Screening crystals that contain titanium by mean nearest-neighbour distance

The task was to find, among 14 crystals that contain titanium, one whose mean nearest-neighbour distance was 2.1057 Å within 0.0200 Å. Candidates were calculated one at a time with PBEsol in the unnamed plane-wave code.

For guidance, the mean atomic mass was already available for every candidate, as listed.

| candidate | structure | mean atomic mass (u) |
|---|---|---|
| TiSnO | P3m1 | 60.86 |
| Ti3NbMn4 | C2/m | 57.03 |
| TiCoCu2 | P4mm | 58.47 |
| ZrHf2Ti2N5 | C2/m | 61.40 |
| TiWGe | C2/m | 101.45 |
| TiWC2 | Pmm2 | 63.93 |
| ZrHfTi2S8 | Pm | 51.83 |
| KLaTiO4 | P4/nmm | 41.41 |
| Ti12Zn2TlSn | P-6m2 | 64.27 |
| SrTiO3 | Amm2 | 36.70 |
| TiNiGe | half-Heusler | 59.73 |
| Ti3Al2Mo | P-3m1 | 48.92 |
| SrTi2SnO6 | Amm2 | 39.81 |
| Ti4C3O | Cmmm | 30.44 |

Among crystals that contain titanium, earlier results had shown that the mean nearest-neighbour distance was mostly larger where the mean atomic mass was higher. We used this to pick candidates. For the first candidate, SrTi2SnO6, the mean nearest-neighbour distance came out as 1.9737 Å. The result was below the target, so ZrHfTi2S8 came next, at a higher mean atomic mass of 51.83 u. It gave 2.4649 Å. A straight line through the last two results put the target at a mean atomic mass of about 43.04 u. Of those left, KLaTiO4 came nearest, at 41.41 u, and gave 2.1082 Å. This was the crystal being looked for, and the search ended there.